Problem: which of 15 crystals of three elements has a mean nearest-neighbour distance of 2.7078 Å, within 0.0300 Å? We calculate the mean nearest-neighbour distance one candidate at a time, with PBE in SIESTA 5.4.2.

We already have the mean atomic mass for each crystal. It is shown in the table.

```
candidate,mean atomic mass (u)
ZrTiGe2 (Pmma),71.1
Ta6Si2B (P-62m),128.1
CdHg5Se6 (Pm),132.4
TiMnO3 (R3c),30.2
Nb4C4N (Cm),48.2
KSn2Br5 (I4/mcm),84.5
LaInO3 (R-3c),60.3
MnFe3Co2 (P-3m1),56.7
VWO4 (Pmn2_1),49.8
GaIn3P4 (R3m),67.3
Hf6CO (P312),137.4
Si6GeSn3 (R3m),59.7
Si3Ge3N8 (P-6),29.6
PdPtSi2 (Cc),89.4
LiCdP (half-Heusler),50.1
```

For crystals of three elements, earlier results link the mean atomic mass to the mean nearest-neighbour distance. A higher mean atomic mass mostly comes with a larger mean nearest-neighbour distance. The search follows this trend. A first calculation for Si6GeSn3 yields a mean nearest-neighbour distance of 2.4849 Å. The result falls short of the target. The next candidate should have a higher mean atomic mass. We take KSn2Br5, whose mean atomic mass is 84.5 u, and obtain 2.9839 Å. A linear estimate from the last two results suggests a mean atomic mass of about 70.8 u. Among those left, ZrTiGe2 is nearest, at 71.1 u. Its result is 2.7277 Å. That is close enough to 2.7078 Å. This crystal is our answer.